The aim is an ionisation energy of 5.97 eV for InAgI2 (single layer), within 0.01 eV. The strain along a shortest lattice vector under uniaxial stress required is searched for with HSE06@PBE in GPAW 26.7.0. All calculations were performed on structures relaxed with PBE. Calculations are available for -1.6, -0.8, 0, +0.8 and +1.6 % only.

The first calculation, at −0.8 %, results in 5.91 eV. The value is too low. Since one run does not show which way to go, a second run is made at +0.8 %, giving 5.97 eV. The target of 5.97 eV is met within the tolerance, and the search is stopped.